Here the strain along [0001] under uniaxial stress is varied until the volume per atom of NaScF4 (R-3m) comes to 12.225 Å³, allowing 0.009 Å³ either way. Each run is a PET-MAD-S 1.6 calculation in UPET 0.3.1. Of all the settings one might want, only 0, +0.8, +1.6 and +2.4 % can actually be computed.

Starting at +1.6 %, the calculation gives 12.159 Å³.

So far the result is too low, and because stretching a crystal usually gives it more volume, the search moves to +2.4 %. That run gives 12.223 Å³.

This result is close enough to 12.225 Å³, and the search ends after two runs.